### Matching a wanted band gap within crystals of three elements

Goal: find, among 11 crystals of three elements, one with a band gap of 1.521 eV (±0.100 eV). Each candidate is calculated in turn with B3LYP in VASP. The crystal structures used here were relaxed with PBEsol first.

Known mean atomic mass of each candidate:

```
candidate	structure	mean atomic mass (u)
BaTiO3	P4mm	46.64
Si4Ge5Sn	I-4m2	59.42
Na3CuO3	P4_2/mnm	25.79
GaInO3	Cm	46.51
ZrSiO4	F-43m	30.55
V2ZnO6	C2/m	29.25
PdTeS	Pca2_1	88.69
Ca2VN3	C2/c	28.85
HfTeF2	P4/mmm	86.02
LiMgN	half-Heusler	15.08
Ca5As3H	P6_3/mcm	47.35
```

Going by past results for crystals of three elements, those with a higher mean atomic mass mostly show a smaller band gap, and the candidate is chosen accordingly.

1. First candidate ZrSiO4, result 6.669 eV.
2. Since the value is too high, the next candidate is PdTeS, whose mean atomic mass is higher (88.69 u). Result: 0.000 eV.
3. As the value fell short of the target, Si4Ge5Sn, whose mean atomic mass is lower at 59.42 u, was calculated next and gave 1.364 eV.
4. A straight line through the last two results puts the target at a mean atomic mass of about 56.05 u. Closest among those left is Ca5As3H (47.35 u), which gives 1.546 eV.

That is the one, so no further candidates need to be checked.